Thickness of a hydrogen-capped film with (001) faces as a means of setting the minimum direct gap of Ge (diamond)

The question addressed here is what thickness of a hydrogen-capped film with (001) faces gives Ge (diamond) a minimum direct gap of 1.05 eV, allowing a deviation of 0.05 eV. It is answered by calculations with PBE in Quantum ESPRESSO. Calculations are available only at 4.3, 5.8, 7.2 and 8.6 Å.

A first calculation at 4.3 Å gives a value of 2.08 eV.

With the first run at the outermost setting and its value too high, only settings on the opposite side are left to consider. The next run, at 7.2 Å, gives 1.39 eV.

Moving in the same direction, the search continues at 8.6 Å, as the previous step fell short. The result is 1.08 eV.

The result is within the tolerance, so no further runs are needed. The search required three runs in total.

The runs described above are listed below in the order in which they were carried out.

```
thickness (Å)	minimum direct gap (eV)
4.3	2.08
7.2	1.39
8.6	1.08
```